AlTl3 (P-6m2): the pressure that gives a lattice parameter a of 3.3688 Å within 0.0030 Å is sought. Each run uses PET-MAD-S 1.6 in UPET. The grid of settings is fixed at 0, 0.5, 1 and 2 GPa, so every run has to use one of these.

The starting run, at 0 GPa, yields 3.4064 Å. As pressure usually shortens the lattice parameters, a value that is too high calls for a step toward 1 GPa. That run gives 3.3702 Å. This result is close enough to 3.3688 Å, and the search ends.